We sought the biaxial strain in the (010) plane at which the mean nearest-neighbour distance of Ta2WMoC4 (Amm2) reached 2.173 Å to within 0.003 Å, using r2SCAN calculations in the unnamed code. The search was limited to the settings for which runs were possible, namely -3, -1.5, 0, +1.5 and +3 %.

At +3 %, the first result was 2.226 Å. Because stretching a crystal usually moves its atoms apart, and the value so far was too high, we moved to 0 %. It gave 2.198 Å. Following a straight line through the previous two runs to about −2.7 %, we ran at the nearest setting, −3 %, and obtained 2.172 Å. The value was within the tolerance, which ended the search.

The runs are listed below in the order in which they were done.

| strain (%) | mean nearest-neighbour distance (Å) |
|---|---|
| 3 | 2.226 |
| 0 | 2.198 |
| −3 | 2.172 |